Screening crystals of three elements for a target estimated Vickers hardness

Using PBE in GPAW 26.7.0, the estimated Vickers hardness is calculated for candidates from 13 crystals of three elements in turn until one lies within 0.8 GPa of 9.8 GPa.

The table lists the bulk modulus of each candidate, taken from earlier calculations.

| candidate | bulk modulus (GPa) |
|---|---|
| Al2AsP (P3m1) | 74.5 |
| Al3SbAs2 (P3m1) | 59.8 |
| SiGe3Sn2 (Cm) | 53.3 |
| Al2AsP (P2_1/m) | 66.7 |
| AlGa2As3 (I-4m2) | 64.2 |
| Si5SnC6 (P31m) | 196.4 |
| GaAlSb2 (R3m) | 47.9 |
| Al3As2P (P3m1) | 72.8 |
| Al4PN3 (P-43m) | 149.2 |
| In3AsP2 (I-4m2) | 56.8 |
| Ga2BP3 (P3m1) | 93.2 |
| SiGe3C4 (P-43m) | 186.4 |
| B3SbP2 (Imm2) | 137.0 |

In earlier results for crystals of three elements, the bulk modulus and the estimated Vickers hardness mostly rise together: a higher bulk modulus comes with a higher estimated Vickers hardness. This is used to select candidates.

Al2AsP (P2_1/m) is calculated first and gives 5.9 GPa.

The result is too low, so the next candidate has a higher bulk modulus: Ga2BP3, at 93.2 GPa. It gives 8.9 GPa.

Below target. Next is B3SbP2, chosen for its higher bulk modulus (137.0 GPa), with the result 19.3 GPa.

Result of the search: no match. To meet the target of 9.8 GPa, the wanted crystal should have a bulk modulus between 93.2 GPa and 137.0 GPa, judging from the computed values and the rule used to choose candidates. No untried candidate lies in this range. The best result was 8.9 GPa, for Ga2BP3.